### Search among crystals that contain tellurium for a given minimum direct gap

A crystal with a minimum direct gap of 0.91 eV (tolerance 0.02 eV) is sought among 10 crystals that contain tellurium. Each candidate is calculated in turn, using r2SCAN+D4 in VASP. Prior to these calculations, all structures had been relaxed with r2SCAN+D3(BJ).

For every candidate the mean atomic mass is known beforehand. It is given below.

| candidate | mean atomic mass (u) |
|---|---|
| Ga4TeSe3 (P3m1) | 80.43 |
| BiSb5Te9 (Cm) | 131.08 |
| BiSbTe2Se (C2/m) | 132.98 |
| BiSbTe3 (P2_1/m) | 142.71 |
| Sb2TeSeS (R3m) | 96.43 |
| BiSbTeSe2 (R3m) | 123.26 |
| Bi2Sb4Te8Se (Cm) | 133.65 |
| GaIn3Te2Se2 (P3m1) | 103.42 |
| AlIn7Te8 (Cm) | 115.72 |
| Bi4Te3S3 (C2/m) | 131.49 |

Previous results show that, for crystals that contain tellurium, the mean atomic masses and minimum direct gaps mostly move in opposite directions: a higher mean atomic mass goes with a smaller minimum direct gap. The choice was made accordingly.

For BiSbTe3, taken first, the minimum direct gap is found to be 0.50 eV.

The value falls short of the target. A lower mean atomic mass is chosen, that of AlIn7Te8 (115.72 u), giving 0.92 eV.

This matches the target within the tolerance, and the search ends with this crystal.